# Finding the thickness of a film with (11-20) faces at which MgZnO2 (P3m1) reaches a chosen mean nearest-neighbour distance

Here I looked for the thickness of a film with (11-20) faces that gives MgZnO2 (P3m1) a mean nearest-neighbour distance of 1.946 Å, allowing a deviation of 0.001 Å. All runs used rigid-ion Morse in LAMMPS. Keep in mind that we can only run the calculations at 4.9, 6.6, 8.2 and 9.9 Å, so the answer has to be one of those settings.

At 8.2 Å, the starting point, the result is 1.942 Å. Too low so far. To see which way the value moves, a second run was made at 4.9 Å, with the result 1.932 Å. The value moved away from the target, so I went the other way, to 9.9 Å, which gives 1.946 Å. That is close enough to 1.946 Å, so no further runs were needed.

For reference, here is every run in the order it was done.

| thickness (Å) | mean nearest-neighbour distance (Å) |
|---|---|
| 8.2 | 1.942 |
| 4.9 | 1.932 |
| 9.9 | 1.946 |